Among 9 crystals of 5 elements, we look for one with a maximum zone-centre phonon frequency without LO shift of 705.9 cm⁻¹ within 20.0 cm⁻¹. SevenNet-l3i5 calculations in SevenNet handle one candidate after the other. Earlier calculations give the mean nearest-neighbour distance of each candidate, listed below.

```
candidate       structure  mean nearest-neighbour distance (Å)
NaBe2BO3F2            R32                               1.5909
BaZrNbSnO6          F-43m                               2.2359
Ta2NbTl3B2O12        Amm2                               1.8730
Na3Ta2NbB2O12        Amm2                               1.8379
AlInHgSe2O2            C2                               2.1217
Na6Te2ClO8F         Fm-3m                               2.0927
Ca6Ti2ZnCoO12         R32                               2.0944
BaLiBiTeO6          F-43m                               2.1398
BaNb2Al2Pb3O12       I4mm                               2.1218
```

Among crystals of 5 elements, a larger mean nearest-neighbour distance mostly goes with a lower maximum zone-centre phonon frequency without LO shift, according to earlier results. The search uses this to pick candidates. For Na6Te2ClO8F, the first candidate, the calculation yields 775.7 cm⁻¹. The result exceeds the target. We pick BaLiBiTeO6, with a larger mean nearest-neighbour distance of 2.1398 Å, and obtain 692.8 cm⁻¹. This crystal reaches the target of 705.9 cm⁻¹ within the tolerance, and the search stops.